**The lattice parameter b of Al4InN5 (R-3m) as a function of the share of Al replaced by Ga**

To find the share of Al replaced by Ga that brings the lattice parameter b of Al4InN5 (R-3m) to 2.984 Å within 0.006 Å, a series of MACE-MPA-0+D3(BJ) calculations was run in MACE. Calculations are, however, available only at 0, 37.5, 62.5, 75 and 100 %, so the answer must be drawn from these settings alone.

A first calculation at 75 % produces 3.026 Å. This is too high, and a single run does not show in which direction to proceed, so a second run is made at 100 %. It gives 3.054 Å. A straight line through the last two runs reaches the target at about 38 %. The nearest available setting is 37.5 %, which gives 2.985 Å. This agrees with the target of 2.984 Å to within the tolerance, and the search ends after three runs.

A complete record of the runs, in the order made, is given in the table below.

| share replaced (%) | b (Å) |
|---|---|
| 75 | 3.026 |
| 100 | 3.054 |
| 37.5 | 2.985 |